In search of the right strain along [1-100] under uniaxial stress: the density of HfTiCN (R3m)

My question here is simple: what strain along [1-100] under uniaxial stress brings the density of HfTiCN (R3m) to 9.485 g/cm³, give or take 0.010 g/cm³? To find out, I ran MACE-MPA-0 calculations in MACE 0.3.16. I could only run the calculations at 0, +1.2, +2.4 and +3.6 %, so the answer has to come from those settings.

At +2.4 %, the result is 9.398 g/cm³. So far the value was too low. It is well established that stretching a crystal usually lowers its density, so the next setting to try was 0 %, and it gave 9.523 g/cm³.

Drawing a straight line through the last two results, I expect the target near +0.7 %. I ran the closest available setting, +1.2 %, and got 9.461 g/cm³. In the end no setting did the job. 0 % and +1.2 % are neighbours in the range, and the target of 9.485 g/cm³ lies between their results, but neither lands within the tolerance. The closer of the two is +1.2 %, with 9.461 g/cm³. A straight line between them would reach the target at about +0.7 %.